The question here is which of 13 crystals of space group P6_3/mmc has a c-axis thermal expansion coefficient at 300 K of 27.09 ×10⁻⁶/K, within 1.00 ×10⁻⁶/K. The c-axis thermal expansion coefficient at 300 K is calculated with PBEsol in VASP, one candidate at a time. The table below lists the shear modulus of each candidate, taken from earlier calculations.

| candidate | shear modulus (GPa) |
|---|---|
| K3As | 7 |
| K3P | 7 |
| SrAgP | 40 |
| MoC | 89 |
| TiN | 102 |
| ScAuO2 | 44 |
| K3Sb | 7 |
| K3Bi | 6 |
| KLiTe | 14 |
| CoAgO2 | 58 |
| BaAuAs | 33 |
| Li3As | 32 |
| CaSe | 11 |

The choice is guided by a trend seen in earlier results for crystals of space group P6_3/mmc: a higher shear modulus mostly comes with a smaller c-axis thermal expansion coefficient at 300 K.

1. For TiN, the first candidate, the result is 4.96 ×10⁻⁶/K.
2. The value lies below the target, so the next candidate should have a lower shear modulus. We choose ScAuO2 (44 GPa) and obtain -3.73 ×10⁻⁶/K.
3. With ScAuO2 the result moved away from the target, so the shear modulus does not account for everything. Being below the target, this points to a lower shear modulus, so we try K3Bi at 6 GPa. It yields 26.44 ×10⁻⁶/K.

This crystal is the one we were looking for, found after three runs.